### A crystal of the required elastic constant C33 among crystals that contain aluminium

Out of 12 crystals that contain aluminium, the aim was to find one with an elastic constant C33 of 152.6 GPa, allowing 10.0 GPa. Candidates were calculated one after another with PBE in VASP. The mean nearest-neighbour distance of each candidate was already known from earlier calculations and is listed below.

| candidate | structure | mean nearest-neighbour distance (Å) |
|---|---|---|
| TiAlN2 | P-4m2 | 1.943 |
| Al2Ga3Sb2As3 | I-4m2 | 2.547 |
| Al2O3 | R-3c | 1.874 |
| Al4InP5 | R3m | 2.395 |
| MnAl | P4/mmm | 2.615 |
| ScAlN2 | R3m | 1.961 |
| RbAlGeO4 | P6_3 | 1.950 |
| AlGaIn2N4 | P3m1 | 2.008 |
| AlF3 | R-3c | 1.822 |
| Al4Bi2SbP | P3m1 | 2.610 |
| TiAl5CoW | P4/mmm | 2.655 |
| NbAlC2 | R-3m | 2.186 |

Among crystals that contain aluminium, earlier results showed that the elastic constant C33 was mostly lower where the mean nearest-neighbour distance was larger. The search followed this trend. The search started with ScAlN2. Its elastic constant C33 was 321.8 GPa. The last value exceeded the target, so Al2Ga3Sb2As3, with its larger mean nearest-neighbour distance of 2.547 Å, was calculated next, giving 87.5 GPa. Treating the last two results as lying on a straight line suggested a mean nearest-neighbour distance of about 2.384 Å, so Al4InP5, with 2.395 Å, was calculated next, yielding 153.9 GPa. This crystal met the target within the tolerance, and the search ended after three runs.